# Determination of the biaxial strain in the (0001) plane at which MnN (wurtzite) attains a target volume per atom

It was to be determined at which biaxial strain in the (0001) plane the volume per atom of MnN (wurtzite) comes to 9.66 Å³ within 0.01 Å³. Calculations were performed with VASP at the PBEsol level. Calculations can be performed only at the following settings: -1, 0, +1 and +2 %.

A first calculation was made at −1 %, yielding 9.42 Å³.

A value that is too low has been obtained up to this point. Since stretching a crystal usually gives it more volume, the setting 0 % is selected next, and the result is 9.50 Å³.

According to a straight line through the last two runs, the target lies at about +2.0 %. The closest setting available, +2 %, gave 9.66 Å³.

The value of 9.66 Å³ at +2 % satisfies the target. The search was ended after three runs.